For SiGe2C (P-4m2), we search for the biaxial strain in the (100) plane that brings the strain normal to the plane to 0.559 %, within 0.100 %. Each run uses r2SCAN in VASP. The available runs use -2, -1, +1 and +2 %, and nothing lies in between.

At −2 %, the first calculation yields 1.108 %.
The current result is too high. Since a crystal that is stretched in a plane usually gets thinner across it, the next run moves to +1 %, which gives −0.479 %.
The last two runs, joined by a straight line, point to about −1.0 %. At −1 %, the nearest available setting, we find 0.504 %.
That is close enough to the target of 0.559 %, and the search ends here.